### Finding the pressure that gives Ba2ZrTiO6 (Fm-3m) the minimum direct gap I want

To find the pressure at which Ba2ZrTiO6 (Fm-3m) has a minimum direct gap of 2.38 eV (within 0.01 eV), I ran a series of PBE calculations with FLEUR MaX-R8.1. We can run the calculation at 0, 2.5, 5, 7.5 and 10 GPa and at no other setting.

The search begins at 0 GPa, which gives 2.34 eV. The first run used the setting at the very end of the range, and its result was too low, so the search continued with the settings on the only side left, beginning with 2.5 GPa. It gave 2.38 eV. That is within the tolerance of the target, so the search stops here.